Reaching a target maximum zone-centre phonon frequency without LO shift in ZnGeN2 (P3m1) by adjusting the biaxial strain in the (0001) plane

Which biaxial strain in the (0001) plane gives ZnGeN2 (P3m1) a maximum zone-centre phonon frequency without LO shift of 768.11 cm⁻¹, within 1.00 cm⁻¹? Calculations with PBEsol, carried out in GPAW, settle this. The accessible settings are limited to 0, +0.75, +1.5 and +2.25 %.

The initial run is made at 0 % and gives 781.48 cm⁻¹. The opening run, at an outermost setting, returned a value above the target. All remaining candidates lie on one side of it. The search continues with +0.75 %, which gives 775.16 cm⁻¹.

A straight line through the last two runs reaches the target at about +1.59 %. The nearest available setting is +1.5 %, which gives 768.29 cm⁻¹. This meets the target of 768.11 cm⁻¹ within the tolerance. Three runs were needed in total.